## Finding the pressure at which Co4Si3Ge (R3) reaches a target density

I looked for the pressure that brings the density of Co4Si3Ge (R3) to 7.24 g/cm³, within 0.02 g/cm³, using GFN1-xTB in tblite 0.8.0 and trying one setting after another. The settings open to us are 0, 2.5, 5 and 7.5 GPa, and no other values can be run.

The first run, at 0 GPa, gave 7.03 g/cm³. The value so far was too low, and since pressure raises the density, the next setting had to lie on the side that corrects this. I chose 2.5 GPa, which gave 7.12 g/cm³. The last two runs, joined by a straight line, point to about 5.8 GPa. I ran the nearest setting available, 5 GPa, which came out at 7.21 g/cm³. The value moved toward the target without reaching it, so the next run was at 7.5 GPa, further in the same direction, and came out at 7.29 g/cm³. No setting reached the target in the end. 5 GPa and 7.5 GPa are neighbours among the available settings, and 7.24 g/cm³ lies between their results, yet neither result falls within the tolerance. The closer of the two is 5 GPa, with 7.21 g/cm³, and a straight line between them reaches the target at about 5.9 GPa.